Choice of biaxial strain in the (001) plane for a required volume per atom in TaC (rock salt)

Task: find the biaxial strain in the (001) plane at which the volume per atom of TaC (rock salt) reaches 11.154 Å³, within 0.010 Å³. Calculations use PBEsol in GPAW. Runs are possible at -0.5, 0, +0.5 and +1 % only.

The first run is at 0 %. It gives 10.964 Å³. Current result: too low. From physics, stretching a crystal usually gives it more volume. So the search moves to +0.5 %. Result: 11.060 Å³. The last two points, joined by a straight line, hit the target near +0.99 %. Next run: +1 %. Result: 11.156 Å³. The target was 11.154 Å³. This result is within the tolerance, so the search stops.